The question is at which biaxial strain in its plane the band gap of SnSeS (single layer) reaches 1.041 eV, within 0.009 eV. We answer it with PBEsol calculations in GPAW 26.7.0. We can only run the calculation at a fixed set of settings, namely 0, +1, +2 and +3 %.

Our first setting is 0 %, and it gives 0.915 eV. So the opening run was at the edge of the range, and it gave too low a value. There is no room to go further out, which means every remaining candidate is on one side. We take +2 % next and get 1.041 eV. This result is within the tolerance, which ends the search.